## Finding the pressure that gives BP (wurtzite) a target elastic constant C11

The aim is to find the pressure at which BP (wurtzite) has an elastic constant C11 of 423.3 GPa (tolerance 5.0 GPa). Calculations were run with PBEsol in Quantum ESPRESSO 7.5. The available settings are limited to 0, 4, 8 and 16 GPa.

Starting at 0 GPa, the value obtained is 412.7 GPa. An undershoot at the very first run, which used the outermost setting, leaves a single direction open. Moving one step in that direction, to 4 GPa, gives 436.0 GPa. No setting meets the target. The results for the neighbouring settings 0 GPa and 4 GPa lie either side of 423.3 GPa, but neither falls within the tolerance. The closer of the two is 0 GPa, at 412.7 GPa, and a straight line between them reaches 423.3 GPa at about 1.8 GPa.